Which of 13 crystals that contain yttrium had a mean nearest-neighbour distance of 1.764 Å, within 0.040 Å? We calculated one candidate after another with MACE-MPA-0+D3(BJ) in MACE 0.3.16.

The known mean atomic mass of all candidates is given below.

```
candidate      structure  mean atomic mass (u)
Y2ZrO5              C2/c                    44
LiYO2           I4_1/amd                    32
YAlIn2N4          I4/mmm                    50
YAl2InO6              Cm                    35
Y3Sc2InN6           P2/m                    46
Y2Sc2AlN5           R-3m                    36
YNbO4              P-4m2                    41
YSc7In4N12          I4mm                    43
YAlIn2O6              R3                    44
YScIn2N4            P3m1                    52
Y4As2Se3           P-6m2                    82
Y2Si2O7             C2/m                    31
YNiBi       half-Heusler                   119
```

We relied on a trend seen earlier for crystals that contain yttrium, where those with a higher mean atomic mass mostly also had a larger mean nearest-neighbour distance. The first candidate was Y2ZrO5, with a mean nearest-neighbour distance of 2.136 Å. To bring the value down, we picked Y2Si2O7, with a lower mean atomic mass of 31 u, and obtained 1.751 Å. That matched the target of 1.764 Å, so the search stopped after two runs.